# Finding the number of layers that gives GaSe (P6_3/mmc) a target minimum direct gap

At which number of layers does the minimum direct gap of GaSe (P6_3/mmc) come to 1.61 eV, within 0.05 eV? Calculations with PBEsol+D3 in SIESTA answer the question. Before these calculations, we relax all crystal structures with PBE+D3(BJ). For this question, the data set offers runs at 1, 2, 3 and 4 layers and nowhere else.

A first run at 3 layers returns 1.31 eV. That is too low, and one run does not show which way to go, so a second run follows at 1 layer. It gives 2.23 eV. With the target between the values at 1 layer and 3 layers, we try 2 layers next. It gives 1.59 eV. That matches the target of 1.61 eV within the tolerance, and the search ends after three runs.